The ionisation energy of KCl (rock salt) is to be brought to 6.60 eV, within 0.01 eV, by choosing the thickness of a film with (110) faces. The calculations use VASP with HSE06. The crystal structures had been relaxed beforehand with PBE. Calculations can be done at 6.8, 11.3, 15.8 and 20.3 Å and at no other setting.

A first calculation at 20.3 Å yields 6.77 eV. A value that is too high at the outermost setting leaves a single direction open. The search therefore continues with 15.8 Å and obtains 6.76 eV. The direction was right, but the step was too short. A run further on, at 11.3 Å, gives 6.74 eV. Since the last step fell short, the next run goes further, to 6.8 Å, and gives 6.60 eV. This agrees with 6.60 eV to within the tolerance, and the search is complete.